At which pressure does the Fermi velocity of TaSbCl (P3m1) reach 5.62 ×10⁵ m/s, within 0.01 ×10⁵ m/s? vdW-DF-cx calculations in SIESTA answer this. Before these calculations, all structures had been relaxed with PBE+D3(BJ). Only the settings 0, 2, 4, 6 and 8 GPa can be computed.

A first calculation at 0 GPa returns 5.32 ×10⁵ m/s. The opening run, at an extreme setting, gave too low a value. That leaves settings on a single side. Next is 4 GPa, with a result of 5.47 ×10⁵ m/s.

A straight line through the last two runs reaches the target at about 8.0 GPa. The nearest available setting, 8 GPa, gives 5.62 ×10⁵ m/s. This is within the tolerance, so the search ends.